# Choice of pressure for a required band gap in CdPtH6 (R-3)

Task: find the pressure at which the band gap of CdPtH6 (R-3) reaches 0.727 eV, within 0.030 eV. Calculations use LDA in GPAW. Runs are possible at 0, 1.5, 3 and 6 GPa only.

At 0 GPa, the first calculation gives 0.675 eV. Run one was made at an extreme setting and came out too low. That leaves settings on one side only. 3 GPa is next, with a result of 0.890 eV. Bracket: 0 GPa to 3 GPa. Next setting inside the bracket: 1.5 GPa. Result: 0.805 eV. The target 0.727 eV sits between the results for 0 GPa and 1.5 GPa. These settings are neighbours, and no setting lies between them. Neither result is within the tolerance. Best result: 0.675 eV, from 0 GPa. Estimated crossing point on a straight line: about 0.6 GPa.